**Adjusting the pressure to bring WSnO5 (Pmn2_1) to a target lattice parameter c**

Search for the pressure that brings the lattice parameter c of WSnO5 (Pmn2_1) to 13.580 Å, within 0.020 Å, using PBE calculations in SIESTA. Possible settings for the runs: 0, 3, 6 and 9 GPa only.

The first calculation, at 0 GPa, comes out at 13.918 Å. The result is too high, and pressure usually shortens the lattice parameters. Moved to 3 GPa accordingly, which gives 13.792 Å. Drawing a straight line through the last two points puts the target near 8.0 GPa. The closest setting on offer is 9 GPa. Result: 13.577 Å. That meets the target of 13.580 Å within tolerance. No further runs needed.